# Searching films with (010) faces for a target electron affinity

Using HSE06@PBE in GPAW 26.7.0, we go through 12 films with (010) faces one by one, looking for an electron affinity of 4.5 eV within 0.1 eV. The geometries come from an earlier relaxation with LDA.

For each candidate, the band gap from earlier calculations is as follows.

| candidate | crystal structure | film | band gap (eV) |
|---|---|---|---|
| Zn2CdHg2Te5(010) | Cm | 4.4 Å | 2.55 |
| La2S3(010) | Pnma | 6.1 Å | 2.99 |
| CsPbBr3(010) | Pnma | 4.5 Å | 4.06 |
| PdPtSe2S2(010) | P2_1/c | 5.6 Å | 0.60 |
| AlGa2In2As5(010) | Cm | 6.1 Å | 0.85 |
| SiO2(010) | Cc | 12.8 Å | 3.75 |
| Ge5Te4S(010) | Cm | 8.1 Å | 0.99 |
| Ga3AlAs4(010) | Cm | 6.0 Å | 1.46 |
| GaAlAs2(010) | Cm | 7.9 Å | 2.21 |
| ZrSi3O8(010) | Cmmm | 9.4 Å | 4.53 |
| SiGeSnN4(010) | P2_1/m | 4.7 Å | 1.06 |
| HfO2(010) | P2_1/c | 10.3 Å | 3.23 |

For films with (010) faces, earlier calculations suggest that the band gap and the electron affinity tend to move in opposite directions: a larger band gap mostly means a smaller electron affinity. That guides which candidate to try.

1. First up is ZrSi3O8(010), with an electron affinity of 3.4 eV.
2. Too low a value calls for a smaller band gap. The candidate HfO2(010), with 3.23 eV, is calculated next and gives 1.5 eV.
3. The result for HfO2(010) moved away from the target, against the rule of thumb, so the band gap is clearly not all that counts. We carry on with the search. Being below the target, this calls for a candidate with a smaller band gap. PdPtSe2S2(010), at 0.60 eV, gives 5.0 eV.
4. A straight line through the last two results puts the target at a band gap of about 0.98 eV. Of the candidates left, Ge5Te4S(010) comes nearest (0.99 eV), and it gives 3.8 eV.
5. From a straight line through the last two results, the target lies at a band gap of about 0.76 eV. The best match left is AlGa2In2As5(010), with 0.85 eV, and it gives 4.5 eV.

So this is the one, and no further candidates need checking.